Matching a wanted formation energy within crystals that contain bismuth

We have 16 crystals that contain bismuth and want one whose formation energy is -1.84 eV/atom, give or take 0.08 eV/atom. The formation energy is calculated with PBE+D3(BJ) in VASP 6.6.1, one candidate at a time.

The table below collects the volume per atom of each candidate, taken from earlier calculations.

```
candidate     structure  volume per atom (Å³)
InBi3Te3            R3m                 32.13
Bi4SeS            P-3m1                 29.33
Bi2Te            P4/nmm                 29.93
AuBiTe2            P3m1                 32.62
NbBiBr8            C2/m                 32.14
Mg3Bi2S2Cl8        C2/m                 24.20
Bi4Sb2Te6Se3         Cm                 31.13
AuBiSe2            P3m1                 28.76
Si3Bi2O9         P6_3/m                 13.86
Zn2BiBr             R3m                 30.43
BiSb3Te4S2          R3m                 29.07
BiSbBr2O2          Imma                 20.42
Bi2Sb4Te8Se          Cm                 31.64
BiAsF10            P4/m                 15.00
NaBiS2         I4_1/amd                 22.73
InBiPCl             R3m                 26.70
```

Among crystals that contain bismuth, a larger volume per atom has mostly gone with a higher formation energy in earlier results, so that is our guide here. The search opens with InBiPCl. Its formation energy is -0.37 eV/atom. Too high. Going to a smaller volume per atom, we tried BiAsF10 (15.00 Å³) and got -1.85 eV/atom. With that, we have found the crystal we wanted, and no further candidates need checking.